At which biaxial strain in the (0001) plane does the in-plane stress of Si5Sn (P3m1) reach -1.6 GPa, to within 0.2 GPa? Calculations with PET-MAD-S 1.6 in UPET can answer that. Runs are possible at -1, -0.5, +0.5 and +1 %, and at no other settings.

To begin with, a calculation at +0.5 % yields 0.8 GPa.

The result so far is too high, and physics points the way: more stretching needs more tensile stress. Moving accordingly to -0.5 % gives -0.8 GPa.

A straight line through the last two runs reaches the target at about -1.00 %. The nearest available setting is -1 %, which gives -1.7 GPa.

This lands close enough to the target of -1.6 GPa, and the search stops there.